I want to know at what pressure the lattice parameter a of Lu2Sc2Si3 (P-6m2) comes to 4.45 Å, within 0.01 Å, and I determine this from PBEsol calculations run in VASP. I can run the calculation at 0, 2, 4, 6 and 8 GPa and at no other setting.

Starting point: 0 GPa, with a result of 4.47 Å.
The value so far is too high. Since pressure usually shortens the lattice parameters, I moved to 4 GPa, which gave 4.41 Å.
A linear estimate from the last two points puts the target near 1.3 GPa. I ran the closest setting, 2 GPa, and got 4.44 Å.
The result is within tolerance of the target, so no further runs are needed. Total: three runs.